Finding the strain along [1-100] under uniaxial stress at which Si2Ge3Sn7 (P3m1) reaches a chosen volume per atom

Here I looked for the strain along [1-100] under uniaxial stress that gives Si2Ge3Sn7 (P3m1) a volume per atom of 30.17 Å³, allowing a deviation of 0.01 Å³. All runs used PBE in GPAW 26.7.0. Keep in mind that we can only run the calculations at -2.4, -1.6, -0.8 and 0 %, so the answer has to be one of those settings.

I started at 0 %, which gives 30.32 Å³.

The current result is too high, and stretching a crystal usually gives it more volume. Putting those two together, the next setting to try was -1.6 %. It gave 30.17 Å³.

Since this is within the tolerance, the search is finished, with two runs in total.